Selection of a crystal from crystals that contain nitrogen by its band gap

The question is which of 12 crystals that contain nitrogen has a band gap of 2.08 eV, within 0.10 eV. The band gap is calculated for one candidate at a time with PBE+D2 in ABINIT. Prior to these calculations, the geometries were relaxed using another method, PBE. The known values of mean atomic mass for all candidates are given in the following table.

| candidate | structure | mean atomic mass (u) |
|---|---|---|
| LiAlSi2N4 | I-4 | 18.3 |
| MgGeN2 | R-3m | 31.2 |
| ScInN2 | P-4m2 | 46.9 |
| ScGaN2 | P3m1 | 35.7 |
| GaSbN2 | P3m1 | 54.9 |
| AlAgSi2N4 | I-4 | 30.9 |
| Sc3InN4 | P-43m | 38.2 |
| InN | zinc blende | 64.4 |
| GaAlN2 | P3m1 | 31.2 |
| GaInN2 | P3m1 | 53.1 |
| ScIn3N4 | P-43m | 55.7 |
| ScN | zinc blende | 29.5 |

Since earlier results for crystals that contain nitrogen show that a smaller band gap is mostly found together with a higher mean atomic mass, the candidates were chosen accordingly.

The search begins with InN. Its band gap comes out as 0.00 eV.

Too low a value is obtained, so the search moves to a lower mean atomic mass. Sc3InN4, at 38.2 u, gives 2.17 eV.

The search therefore stops here, since this is the crystal that was sought.